At which pressure does the Fermi velocity of MgGaAgPt (F-43m) reach 10.58 ×10⁵ m/s, within 0.03 ×10⁵ m/s? We answer this with TPSS calculations in VASP. For this question, the workflow performs runs at 0, 2, 4 and 8 GPa and at no intermediate setting.

Starting at 0 GPa, the calculation gives 10.29 ×10⁵ m/s. Because the first run already sits at an extreme setting and its value is too low, the search can only move in one direction. The next run takes 4 GPa and yields 10.58 ×10⁵ m/s. This lies within the tolerance of the target, so the search ends here.